Which of 11 crystals of space group P-43m has an elastic constant C44 of 42.0 GPa, to within 1.0 GPa? The elastic constant C44 is calculated with SevenNet-0 in SevenNet 0.13.0, one candidate at a time.

We begin with the volume per atom of each candidate, known from previous calculations and set out below.

```
candidate	volume per atom (Å³)
GaIn3P4	24.96
Ge3Sn5	31.78
NaLiZn3Te4	28.48
ZnCd3Se4	28.29
Y4ZnP4O	20.71
Y3ZnTlP4	30.22
ZnCd3Te4	34.61
Na3LuCdSe4	29.48
Hg4Se3S	29.88
Be4Te3O	17.49
ZnCd3S4	24.65
```

We are guided by earlier results for crystals of space group P-43m: within this group, a larger volume per atom mostly goes with a lower elastic constant C44.

We begin with Hg4Se3S, and its elastic constant C44 is found to be 9.9 GPa.

That is too low, so we turn to a crystal with a smaller volume per atom: Y4ZnP4O, whose volume per atom is 20.71 Å³. It gives 45.1 GPa.

Too high, so a larger volume per atom is wanted. We take ZnCd3S4 (24.65 Å³), which yields 25.7 GPa.

After three runs, the position is as follows. The search rule and the values already obtained place the wanted volume per atom between 20.71 Å³ and 24.65 Å³, yet no remaining candidate lies within those limits. The nearest we came was Y4ZnP4O, with 45.1 GPa.